Which of 15 crystals that contain nitrogen has an estimated Vickers hardness of 9.67 GPa, within 0.80 GPa? We calculate the estimated Vickers hardness one candidate at a time with PET-OMAD-S in UPET 0.3.1. The table below lists the volume per atom for every candidate, taken from earlier calculations.

| candidate | volume per atom (Å³) |
|---|---|
| Al6GaBN8 (P-42m) | 9.946 |
| GaInN2 (I-42d) | 13.301 |
| AlB2PN2 (P3m1) | 9.394 |
| InAlN2 (R3m) | 12.907 |
| Al2In3As4N (R3m) | 23.348 |
| In5As2P2N (R3m) | 24.392 |
| Al3InN4 (Pm) | 11.625 |
| SiGe4SnN8 (R3m) | 10.202 |
| Al3In3PN5 (P3m1) | 14.029 |
| AlIn2N3 (P3m1) | 13.792 |
| Al2InAsN2 (I-4m2) | 15.621 |
| AlB5N6 (P3m1) | 6.620 |
| Al6As2PN3 (P31m) | 15.608 |
| In4As3N (P-43m) | 24.567 |
| AlIn5As2N4 (Cm) | 18.244 |

Earlier results give us a hint for crystals that contain nitrogen. Those whose volume per atom is larger mostly have an estimated Vickers hardness that is lower, so we pick candidates with that in mind. First up is In5As2P2N. Its estimated Vickers hardness is 4.16 GPa. That is too low, so the next candidate should have a smaller volume per atom: AlIn5As2N4, with 18.244 Å³. It gives 6.05 GPa. With the result below the target, the next choice is Al6As2PN3, which has a smaller volume per atom of 15.608 Å³. Its result is 5.65 GPa. The rule of thumb does not hold for Al6As2PN3, whose result moved away from the target. Other factors besides the volume per atom matter, so we carry on. With the result below the target, the next choice is GaInN2, which has a smaller volume per atom of 13.301 Å³. Its result is 10.90 GPa. The last two results, joined by a straight line, call for a volume per atom of about 13.841 Å³. We take AlIn2N3, the nearest remaining match at 13.792 Å³, and get 9.13 GPa. This crystal is the one we were looking for, and the search stops here.